At which strain along [0001] under uniaxial stress does GaIn3P4 (R3m) have a density of 4.44 g/cm³, to within 0.01 g/cm³? Calculations with GFN1-xTB in tblite 0.8.0 are used to answer this. The available settings are -1.5, 0, +1.5 and +3 %, and runs at settings in between are not possible.

The first run, at 0 %, gives 4.41 g/cm³.

Our value at this stage is too low, and stretching a crystal usually lowers its density. The next setting is therefore -1.5 %, with a result of 4.44 g/cm³.

Being within the tolerance, this result concludes the search.